Target: a density of states near the Fermi level of 1.039 states/eV per atom for Nb2C (CdI2 type), within 0.020 states/eV per atom. I vary the thickness of a film with (10-10) faces and calculate with PBEsol, using GPAW. I can only run the calculation at 5.4, 8.1, 10.8 and 13.5 Å.

The first run, at 8.1 Å, gives 0.871 states/eV per atom. Too low. One run does not show which way to go, so I try 13.5 Å. It gives 0.654 states/eV per atom. Wrong direction. I go to the other side, 5.4 Å. It gives 1.036 states/eV per atom. That meets the target: 5.4 Å, with 1.036 states/eV per atom.

All runs described above are listed below in the order I made them.

| thickness (Å) | DOS within 0.2 eV of the Fermi level (states/eV per atom) |
|---|---|
| 8.1 | 0.871 |
| 13.5 | 0.654 |
| 5.4 | 1.036 |